At which biaxial strain in the (110) plane does the Drude plasma energy of TiRu (CsCl type) come to 4.80 eV, within 0.01 eV? Calculations with LDA in VASP 6.6.1 answer the question. Before these calculations, we relax all crystal structures with PBEsol. Runs exist only at the following settings: 0, +1, +2 and +3 %.

A first run at +1 % returns 4.97 eV. That is too high, and one run does not show which way to go, so a second run follows at +2 %. It gives 4.90 eV. A straight line through the last two runs reaches the target at about +3.4 %. The nearest available setting is +3 %, which gives 4.80 eV. This meets the target. The answer is +3 %, which gives 4.80 eV.